For Ge3SnO8 (Cmmm), we seek the strain along [001] under uniaxial stress at which the minimum optical phonon frequency comes to 129.4 cm⁻¹ within 1.0 cm⁻¹, using PBE calculations in VASP. Calculations are available only at -4.5, -3, -1.5 and 0 %, so the answer must be chosen from these settings.

The first run, at 0 %, gives 133.1 cm⁻¹. The opening run, at the outermost setting, returned a value that is too high. The remaining candidates all lie on one side of it, so -3 % follows, with a result of 124.7 cm⁻¹. A straight line through the two latest results gives about -1.3 % for the target. The nearest available setting, -1.5 %, yields 129.7 cm⁻¹. With this result inside the tolerance, the search stops.

All runs discussed so far are collected in the following table in chronological order.

```json
[
  {"strain (%)": 0, "min. optical phonon at Γ (cm⁻¹)": 133.1},
  {"strain (%)": -3, "min. optical phonon at Γ (cm⁻¹)": 124.7},
  {"strain (%)": -1.5, "min. optical phonon at Γ (cm⁻¹)": 129.7}
]
```